### Finding the pressure that gives HfSeS (P3m1) a chosen band gap

This part searches for a value of the pressure that brings the band gap of HfSeS (P3m1) to 0.51 eV. Results within 0.01 eV count as a match. The method is PBE+D3(BJ), and the program is GPAW. Runs are possible only at the following settings: 0, 0.5, 1 and 2 GPa.

The first calculation is at 0 GPa. The result is 0.54 eV. A value above the target at the end of the range leaves only one direction open. The run with 0.5 GPa comes next and gives 0.51 eV. This meets the target of 0.51 eV. The answer is 0.5 GPa, with 0.51 eV. It took two runs in total.